**Tuning the volume per atom of Ta2O5 (Cmmm) by strain along [010] under uniaxial stress**

For Ta2O5 (Cmmm), the volume per atom should reach 14.210 Å³, give or take 0.010 Å³. The setting varied is the strain along [010] under uniaxial stress, and each run uses PBE in VASP. Runs are available only at the following settings: -2, -1, 0, +1 and +2 %.

The search starts at 0 %, which gives 14.146 Å³. So far the result is too low. It is known that stretching a crystal usually gives it more volume, which points the search toward +1 %. That run gives 14.207 Å³. The result lies within the tolerance, and the search is finished.